Among 11 crystals of three elements, one with a bulk modulus of 192.2 GPa within 5.0 GPa is sought. Each candidate is calculated separately using PET-OMAD-S in UPET.

Values of the mean nearest-neighbour distance from earlier calculations are available for the candidates and are summarised below.

| candidate | mean nearest-neighbour distance (Å) |
|---|---|
| Nb3AsP2 (C2) | 2.52 |
| Si3GeO8 (Cmmm) | 1.78 |
| MgHfAs2 (R-3m) | 2.71 |
| InCuAu2 (P-6m2) | 2.73 |
| Al2In3As5 (Imm2) | 2.52 |
| ScInN2 (P4/mmm) | 2.28 |
| Sc7GaN8 (Cmmm) | 2.21 |
| Pd2TeSe (P-6m2) | 2.70 |
| Ti2Al5W (Pmm2) | 2.69 |
| MgPdBi (half-Heusler) | 2.78 |
| TiAl3C3 (P6_3/mmc) | 2.03 |

For crystals of three elements, earlier results indicate that the bulk modulus is mostly lower when the mean nearest-neighbour distance is larger. This rule guided the next choice.

1. The search begins with Pd2TeSe, which gives 119.1 GPa.
2. The value is below the target, and ScInN2, with a smaller mean nearest-neighbour distance of 2.28 Å, is tried next. It gives 181.7 GPa.
3. A straight line through the last two results puts the target at a mean nearest-neighbour distance of about 2.21 Å. Of the candidates left, Sc7GaN8 comes nearest, with 2.21 Å, and it gives 191.4 GPa.

The search ends here, as this crystal fits the target. In total, three runs were made.